I look for the biaxial strain in its plane at which the mean nearest-neighbour distance of NbReMo2S8 (single layer) comes to 2.4252 Å, within 0.0010 Å, using GFN1-xTB in tblite 0.8.0. I can give results for 0, +1, +2 and +3 % only, since these are the settings at which runs are possible.

The run at 0 % comes first and gives 2.4178 Å. Because stretching a crystal usually moves its atoms apart and the current value is too low, the next setting to try is +2 %. It gives 2.4341 Å. Drawing a straight line through the last two results, I expect the target at about +0.9 %. At +1 %, the nearest setting, I get 2.4256 Å. With this, the search is done. The result is within the tolerance, and it took three runs.